Searching crystals of three elements for a target effective hole mass

Which of 11 crystals of three elements reaches an effective hole mass of 1.993 mₑ, within 0.070 mₑ? We answer by computing candidates in turn with mBJ in VASP. The geometries come from an earlier relaxation with PBE. The following table lists the minimum direct gap of every candidate from earlier calculations.

```
candidate                  minimum direct gap (eV)
TiSiO4 (P-42_1m)                               2.9
Sc3TaO7 (Cmmm)                                 4.2
GaInN2 (R3m)                                   1.0
Hf3Si3N8 (R3)                                  3.9
Zr3Hf2O10 (R-3m)                               5.0
HfPbO3 (cubic perovskite)                      3.5
YGaO3 (C2/m)                                   5.0
ZnHgSe2 (P3m1)                                 0.9
ZnSiN2 (Pna2_1)                                4.6
Sr2CdP2 (Ibam)                                 1.7
CsBiO2 (R-3m)                                  2.4
```

Earlier results for crystals of three elements show that a larger minimum direct gap mostly goes with a larger effective hole mass. This trend guides the choice of candidates.

1. We compute TiSiO4 first and obtain 2.088 mₑ.
2. This exceeds the target. The next candidate has a smaller minimum direct gap. We choose CsBiO2, with 2.4 eV, which yields 1.998 mₑ.

The search is complete after two runs, as this crystal meets the target within the tolerance.